The aim is to find, among 16 crystals of four elements, a crystal with a maximum zone-centre phonon frequency without LO shift of 422.8 cm⁻¹, to within 20.0 cm⁻¹. Each candidate is calculated in turn with LDA in CP2K 2026.2. Known bulk moduli from earlier calculations, one per candidate:

```
candidate	structure	bulk modulus (GPa)
BiAsTe2S	R3m	41
GaInBiP	Pmm2	56
SnSb2Te2Se2	R-3m	58
GaTlGe2Te2	R3m	33
AgBiSbI	R3m	41
AlGaAg2S4	I-4	80
InBAsN	P3m1	127
Al4TeSeS2	Pm	34
InBAsP	R3m	87
B3SbAsP	P3m1	136
Ca6SnBiN2	Fm-3m	61
Ga2InAs2P	I-4m2	72
CaCdHg6S8	P-42m	62
GaInTeSe	P3m1	29
Ga3InSb3As	Cm	56
Ga3InTe2Se2	P3m1	30
```

I rely on a trend from earlier results for crystals of four elements: those whose bulk modulus is higher mostly have a maximum zone-centre phonon frequency without LO shift that is higher.

I start with SnSb2Te2Se2, which gives 166.1 cm⁻¹.

That is too low, so I turn to a crystal with a higher bulk modulus: InBAsP, at 87 GPa. It gives 727.0 cm⁻¹.

A linear estimate places the target at about 71 GPa in bulk modulus. Among the remaining crystals, Ga2InAs2P (72 GPa) is nearest. Its result is 344.1 cm⁻¹.

Fitting a straight line to the last two results gives a bulk modulus of about 75 GPa. The nearest candidate left is AlGaAg2S4, at 80 GPa, which gives 434.5 cm⁻¹.

The result is close enough to 422.8 cm⁻¹. I take this crystal as the answer.